## Search for a target volume per atom among crystals of space group Pm-3m

Aim: find which of 12 crystals of space group Pm-3m reaches a volume per atom of 34.5 Å³, give or take 2.0 Å³. Method PBE, program VASP 6.6.1, one crystal at a time. For all candidates the mean atomic mass is known beforehand, as listed here:

| candidate | mean atomic mass (u) |
|---|---|
| Mg4O | 22.64 |
| Ge3P4 | 48.83 |
| Si4N | 25.27 |
| Ta3H8 | 50.08 |
| MgZn3O4 | 35.56 |
| Al7Tl | 49.16 |
| GaIn3P4 | 67.26 |
| Ca3Y3Au | 83.42 |
| Pb4H | 165.96 |
| Cs3Cl2 | 93.93 |
| Tl | 204.38 |
| Rb3TaTe3 | 117.16 |

My choice follows earlier results for crystals of space group Pm-3m, in which a higher mean atomic mass mostly came with a larger volume per atom.

First candidate: GaIn3P4. Its volume per atom comes out as 20.4 Å³.

Below target, so I go to Rb3TaTe3, with a higher mean atomic mass of 117.16 u, and get 53.5 Å³.

Linear estimate: a mean atomic mass of about 88.52 u. Among the remaining crystals Ca3Y3Au comes closest at 83.42 u. It gives 35.9 Å³.

This is the crystal sought. Search finished after three runs.